Search over biaxial strain in the (001) plane for a set mean nearest-neighbour distance in HfSiGe2O8 (Pm)

The aim is to find the biaxial strain in the (001) plane at which the mean nearest-neighbour distance of HfSiGe2O8 (Pm) reaches 1.8802 Å, to within 0.0010 Å. Calculations with SevenNet-0 in SevenNet 0.13.0 are used for this. The choice of setting is confined to -1.6, -0.8, 0, +0.8 and +1.6 %.

The first run, at +0.8 %, gives 1.8849 Å. The value so far is too high. Since stretching a crystal usually moves its atoms apart, the next setting is -0.8 %, which gives 1.8747 Å. The straight line through the two most recent runs meets the target at about +0.06 %. At 0 %, the nearest setting, the result is 1.8796 Å. The result is close enough to the target, and no further runs are needed.